Question: which of 13 crystals that contain arsenic reaches an effective electron mass of 0.060 mₑ, within 0.010 mₑ? I answer it one calculation at a time, with r2SCAN in VASP 6.6.1. From previous calculations, the candidates have the following band gaps:

```
candidate           band gap (eV)
AlIn2SbAs2 (I-4m2)          0.451
Al4Bi2SbAs (P-42m)          0.763
Al5GaSbAs3P2 (Cm)           1.225
Al2In4As3P3 (Cm)            1.134
CaAlAsO (P6_3mc)            2.530
Cd2As3P (C2)                0.741
Al7As3P4 (R3m)              1.561
Ga4B2SbAsP4 (C222)          0.381
AlIn5As6 (Pmm2)             0.397
KTl2AsO4 (I-42m)            0.932
Al2GaAs2P (I-4m2)           1.724
GaInCdSiAs4 (I-4)           0.705
Al7As5P2 (R3m)              1.728
```

For crystals that contain arsenic, I know from earlier results that the effective electron mass is mostly larger when the band gap is larger. I pick candidates accordingly. First candidate: Al2GaAs2P. Result: 0.340 mₑ. Too high. Moving to a smaller band gap, the next choice is AlIn2SbAs2 (0.451 eV), which yields 0.043 mₑ. Too low a result was obtained, and the next candidate, Cd2As3P, was picked for its larger band gap of 0.741 eV. Its result is 0.246 mₑ. That is above the target. Next is GaInCdSiAs4, with a smaller band gap of 0.705 eV. Result: 0.051 mₑ. That is the crystal sought. I needed four runs to find it.